**Strain along [0001] under uniaxial stress and the minimum direct gap of LuScO3 (R3m)**

The question addressed here is at which strain along [0001] under uniaxial stress the minimum direct gap of LuScO3 (R3m) comes to 4.029 eV, allowing a deviation of 0.004 eV. Calculations with SCAN, run in VASP, are used to answer it. Structural relaxation was done in a separate, earlier step with PBEsol, and the values here were computed on the resulting structures. Calculations in this data set can be run only at -1.5, 0, +1.5 and +3 %, and no intermediate settings are available.

At −1.5 %, the starting point, the calculation yields 4.055 eV. The search began at one end of the settings, where the result turned out too high. Only one direction was left open after that, and the following run, at +1.5 %, gave 3.998 eV.

A straight line through the last two runs reaches the target at about −0.1 %. The nearest available setting is 0 %, and the run there gives 4.029 eV. With this the search was complete, since the result is within the tolerance.

The table below lists every run described above in the order in which it was carried out.

| strain (%) | minimum direct gap (eV) |
|---|---|
| −1.5 | 4.055 |
| 1.5 | 3.998 |
| 0 | 4.029 |